We ask which of 9 films with (11-20) faces has an ionisation energy of 5.5 eV, within 0.1 eV. We compute the ionisation energy for one candidate at a time with r2SCAN+D4 in the unnamed plane-wave code. We used structures relaxed previously with PBEsol. Previous calculations provide the band gap for all candidates. The table below collects them.

| candidate | crystal structure | film | band gap (eV) |
|---|---|---|---|
| ZnHgSeS(11-20) | P3m1 | 8.1 Å | 1.64 |
| In2AsP(11-20) | R3m | 6.3 Å | 0.74 |
| Zn2Hg3Te4Se(11-20) | R3m | 4.4 Å | 1.97 |
| Na3I2Br(11-20) | P-6m2 | 4.3 Å | 4.77 |
| GaIn3N4(11-20) | R3m | 8.6 Å | 0.69 |
| GaInSb2(11-20) | R3m | 11.2 Å | 0.73 |
| Al2GaAs3(11-20) | P3m1 | 10.0 Å | 1.04 |
| Al2O3(11-20) | R-3 | 9.6 Å | 4.41 |
| InF3(11-20) | R-3c | 13.5 Å | 3.63 |

Among films with (11-20) faces, those with a larger band gap mostly have a higher ionisation energy, according to earlier results. The search uses this trend. We compute GaInSb2(11-20) first and obtain 4.7 eV. The result is too low. We therefore pick a crystal with a larger band gap: ZnHgSeS(11-20), at 1.64 eV. It gives 5.9 eV. We draw a straight line through the last two results. It places the target near a band gap of 1.34 eV. The nearest remaining candidate, Al2GaAs3(11-20) at 1.04 eV, gives 5.5 eV. This crystal is therefore the one sought, and the search ends.